**Finding a crystal with a target band gap among crystals of three elements**

To find a band gap of 1.81 eV, within 0.10 eV, among 12 crystals of three elements, I ran r2SCAN+D4 calculations in VASP for one candidate after another. Structural relaxation was carried out separately, with PBE, prior to these calculations.

The candidates and their known mean atomic masses are as follows.

| candidate | mean atomic mass (u) |
|---|---|
| Hg7Se5S2 (R3m) | 133.1 |
| Cd3TeSe2 (P3m1) | 103.8 |
| Cd2HgTe3 (I-4m2) | 134.7 |
| GaIn3O6 (R32) | 51.0 |
| AlB2P3 (Cmc2_1) | 23.6 |
| Al3InAs4 (R3m) | 61.9 |
| KInSe2 (I-42d) | 78.0 |
| MgGa2O4 (spinel) | 32.5 |
| Mg14CdSb (P-6m2) | 35.9 |
| LuAl3O6 (R-3) | 35.2 |
| MgZnO2 (Pmc2_1) | 30.4 |
| Mg2As2O7 (C2/m) | 28.2 |

Among crystals of three elements, a higher mean atomic mass has generally gone together with a smaller band gap in earlier results. The selection here is guided accordingly.

The first candidate is MgZnO2, with a calculated band gap of 2.54 eV.

Since the result is above the target, I chose a crystal with a higher mean atomic mass, namely GaIn3O6 (51.0 u), which gave 1.79 eV.

This is the crystal in question, and the search ends after two runs.